Which of 8 films that contain sulfur has a minimum direct gap of 2.408 eV, within 0.050 eV? Candidates were calculated one after another with r2SCAN in the unnamed code. As a starting point, the following table gives the mean nearest-neighbour distance of each candidate from earlier calculations.

```
candidate,crystal structure,film,mean nearest-neighbour distance (Å)
LaSO(110),Cmce,8.0 Å,2.200
Cd5SeS4(11-20),R3m,8.5 Å,2.498
BaTiAg2S4(010),I222,7.0 Å,2.427
ZnCd2Se2S(100),I-4m2,6.3 Å,2.472
Pb2SeS(110),P4mm,15.3 Å,2.826
Ga10Hg5Se6S4(010),–,"9 Å, S at the surface",2.513
NaBiS2(11-20),R-3m,8.1 Å,2.619
Y10S2O13(100),–,"11 Å, S at the surface",2.239
```

In earlier results for films that contain sulfur, those with a larger mean nearest-neighbour distance were mostly found to have a smaller minimum direct gap, and the candidates were selected accordingly.

The first candidate, Pb2SeS(110), gives a minimum direct gap of 1.040 eV. With the value below the target, we turned to BaTiAg2S4(010), whose mean nearest-neighbour distance is smaller at 2.427 Å, giving 1.515 eV. Being too low, the value calls for a smaller mean nearest-neighbour distance. For LaSO(110), with 2.200 Å, the result is 2.382 eV. With this result within the tolerance, the crystal meets the target of 2.408 eV, and no further candidates were examined.